Task: find the share of Ga replaced by Be at which Ga3SbAs2 (Cm) has a lattice parameter b of 4.028 Å, within 0.006 Å. The runs use PBEsol in VASP. The available settings are 0, 5.56, 8.33 and 16.67 %, and no others.

The first run is at 16.67 %. It gives 4.006 Å. Run one used an end setting and came out too low. That leaves settings on one side only. Next is 8.33 %, which gives 4.028 Å. That is close enough. The search took two runs.